## Crystals that contain potassium: selection by shear modulus

Among 9 crystals that contain potassium, a crystal with a shear modulus of 32.7 GPa, to within 3.0 GPa, was sought. Candidates were calculated one after another with MACE-MPA-0, using MACE. Previously calculated values of the formation energy for the candidates were as follows.

```
candidate,structure,formation energy (eV/atom)
KAsO2,R-3m,-1.17
KNb2BiO6,Pmm2,-2.22
K2AgBi,Cmcm,-0.34
KLaHf2O6,Fm-3m,-3.37
K2MnPI,Ima2,-0.57
RbKSnI6,Pc,-1.03
KScHf2O6,C2/m,-3.32
KSbO2,R-3m,-1.35
KLaZr2O6,P4/mmm,-3.30
```

Earlier work on crystals that contain potassium had shown a general tendency for a higher formation energy to accompany a lower shear modulus, and the search followed this tendency.

1. K2MnPI was calculated first, and its shear modulus was found to be 6.0 GPa.
2. As the value fell short of the target, the next candidate was KSbO2, whose formation energy was lower at −1.35 eV/atom. The result was 32.3 GPa.

The crystal was therefore the one sought, and the search concluded.